Task: among 14 films that contain arsenic, identify one whose work function is 4.246 eV to within 0.060 eV. The work function is obtained with PBEsol calculations in the unnamed plane-wave code, one crystal at a time.

From earlier calculations, the mean nearest-neighbour distances of the candidates are as follows.

| candidate | crystal structure | film | mean nearest-neighbour distance (Å) |
|---|---|---|---|
| CuAsS(001) | Pnma | 10.7 Å | 2.21 |
| EuAl2GaAs(11-20) | P3m1 | 4.2 Å | 2.62 |
| Nb3Si3GeAs2(100) | – | 10 Å, Ge at the surface | 2.57 |
| Mn4AsP3(100) | – | 10 Å, As at the surface | 2.28 |
| FeAsSe(010) | P2_1/c | 14.5 Å | 2.28 |
| Zr6AsC2N3(110) | – | 8 Å, C at the surface | 2.29 |
| Nb2As3P(010) | Cm | 6.7 Å | 2.51 |
| RbCd4As3(11-20) | R-3m | 6.7 Å | 2.76 |
| KMnCoAs2(100) | I-4m2 | 3.8 Å | 2.48 |
| Ba2PdPtAs2(11-20) | – | 9 Å, Pt at the surface | 2.69 |
| Al2GaBSb2As2(010) | Cm | 6.0 Å | 2.32 |
| HfMoAs2(010) | Imm2 | 5.3 Å | 2.54 |
| ZrRuAs(10-10) | P-62m | 5.7 Å | 2.57 |
| HfTiGa2As2(100) | C2 | 6.7 Å | 2.64 |

Among films that contain arsenic, a larger mean nearest-neighbour distance has mostly gone with a smaller work function in earlier results, and we use this to choose. We begin with Mn4AsP3(100), which gives 4.707 eV. The result is too high, so a crystal with a larger mean nearest-neighbour distance comes next: KMnCoAs2(100), with a mean nearest-neighbour distance of 2.48 Å. It gives 4.275 eV. That is close enough to the target, so this crystal is the answer.